The task is to identify which of 14 crystals of space group P3m1 has an effective hole mass within 0.03 mₑ of 0.31 mₑ, calculating the effective hole mass with PBE in Quantum ESPRESSO for one candidate at a time.

The candidates and their minimum direct gaps, as obtained in earlier calculations, are as follows.

| candidate | minimum direct gap (eV) |
|---|---|
| Sc2InBN4 | 1.06 |
| ScGa5N6 | 1.89 |
| Pb2SbBr | 0.69 |
| ZnCd2TeSe2 | 0.47 |
| B3BiSbAs | 0.41 |
| MgZn5O6 | 1.00 |
| Zn3Te2Se | 0.54 |
| Al7GaN8 | 3.37 |
| Zn7HgS8 | 1.52 |
| YAl5N6 | 2.66 |
| Al2AsP | 1.83 |
| LuBiO3 | 1.84 |
| YAl3Ga2N6 | 2.23 |
| CsLiSO | 1.03 |

Earlier results for crystals of space group P3m1 show that those with a larger minimum direct gap mostly have a larger effective hole mass. This guides the choice of candidates. Candidate 1, YAl3Ga2N6, yields 1.02 mₑ. To bring the value down, Al2AsP is chosen for its smaller minimum direct gap of 1.83 eV. It yields 0.32 mₑ. With this result the crystal in question is found, after two runs.